At which biaxial strain in the (001) plane does the band gap of Mg3Hf2O7 (Cmc2_1) reach 4.223 eV, within 0.040 eV? This is answered by calculations with PBEsol in ABINIT. We can perform runs at 0, +1.5, +3 and +4.5 %, but at no other settings.

Starting at 0 %, the result is 4.469 eV. The value obtained at the extreme setting used first is too high. This leaves only the settings on one side to be examined, beginning with +3 %, for which the calculation gives 3.811 eV. From the last two results a linear estimate of +1.1 % follows. The nearest available setting to this is +1.5 %, which gives 4.202 eV. The result lies close enough to the target of 4.223 eV, and the search stops after three runs.